Calculations with PBE+D3(BJ) in VASP 6.6.1 are used, one candidate at a time, to find which of 11 crystals that contain chlorine reaches a band gap of 3.922 eV, allowing 0.100 eV. The table below lists the formation energy for each candidate, taken from earlier calculations.

| candidate | formation energy (eV/atom) |
|---|---|
| CuCl (wurtzite) | −0.389 |
| Ru2BrCl5 (Amm2) | −0.615 |
| NbSbAs2Cl2 (P3m1) | −0.302 |
| YScCl6 (R3) | −2.327 |
| TaPtAs2Cl2 (Pm) | −0.443 |
| BiCl3 (P-3) | −1.078 |
| ZrHfCl8 (P2) | −1.934 |
| NbWP2Cl2 (P-6m2) | −0.059 |
| NbSbP2Cl2 (P3m1) | −0.311 |
| CuBiAsCl (P3m1) | −0.180 |
| Nb2Br3Cl5 (P1) | −1.279 |

Earlier results for crystals that contain chlorine point to a tendency for the band gap to be smaller when the formation energy is higher, and the search makes use of this.

The search opens with TaPtAs2Cl2, for which the result is 0.000 eV. To bring the result up, a crystal with a lower formation energy is needed, and YScCl6, with a formation energy of −2.327 eV/atom, gives 3.921 eV. This result lies within the tolerance, and the crystal is the one sought.